For BaSrHfTiO6 (Pmmm), the minimum direct gap depends on the strain along [001] under uniaxial stress. Runs with PBEsol in ABINIT are used to find where it equals 2.356 eV, within 0.008 eV. The available runs are limited to -3, -2, -1 and 0 %.

The first run, at 0 %, gives 2.518 eV. The opening run sat at one end of the range of settings. Its value is too high. This leaves only the settings on one side. The search continues with -2 %, which yields 2.436 eV. The last step went the right way but not far enough. The next run, further on at -3 %, gives 2.361 eV. The tolerance is satisfied. The search therefore ends.